Which of 13 crystals that contain tin has a volume per atom of 24.1 Å³, within 0.6 Å³? To find out, we calculate the volume per atom for one candidate after another with rev-vdW-DF2 in VASP 6.6.1. The following table lists the mean atomic mass of all candidates, which is already available.

\begin{tabular}{lrr}
\hline
candidate & structure & mean atomic mass (u) \\
\hline
VSnPbC & P3m1 & 97.22 \\
ScTaSn2O6 & Pmm2 & 55.93 \\
ZnSn3O4 & P4/mmm & 60.69 \\
GeSnS2 & P2\_1/m & 63.86 \\
Ge3SnSe4 & Pm & 81.56 \\
GeSnTe2 & P4/nmm & 111.63 \\
ZrSnSe4 & P2/m & 87.64 \\
NbSn2S6 & P-3m1 & 58.08 \\
ZrHfSn2S8 & Pm & 63.63 \\
Cu2HgSnTe4 & I-42m & 119.60 \\
MoSn2Te6 & R-3 & 122.11 \\
GeSnPI & Pmn2\_1 & 87.30 \\
SnPHO3 & Cc & 33.11 \\
\hline
\end{tabular}

Since earlier results for crystals that contain tin show that those with a higher mean atomic mass mostly have a larger volume per atom, we let the mean atomic mass guide which candidate comes next.

The search begins with ZrHfSn2S8, at 22.8 Å³. Because the result is too low, we choose GeSnS2 next, whose mean atomic mass of 63.86 u is higher. Its value is 22.9 Å³. Below target. A candidate with a higher mean atomic mass is taken: Ge3SnSe4, mean atomic mass = 81.56 u, giving 24.4 Å³. This is the crystal we were looking for, so the search ends here, after three runs.